Problem: determine the pressure that gives SrSnO3 (I4/mcm) a lattice parameter a of 5.587 Å ± 0.004 Å. Method: PBEsol, as run in GPAW. The setting can take only the values 0, 1.5, 3 and 6 GPa, and each run uses one of these.

At 3 GPa, the starting point, the result is 5.621 Å. So far the value is too high. It is known that pressure usually shortens the lattice parameters. The search therefore moves to 6 GPa, with the result 5.585 Å. This agrees with the target of 5.587 Å to within the tolerance, which ends the search after two runs.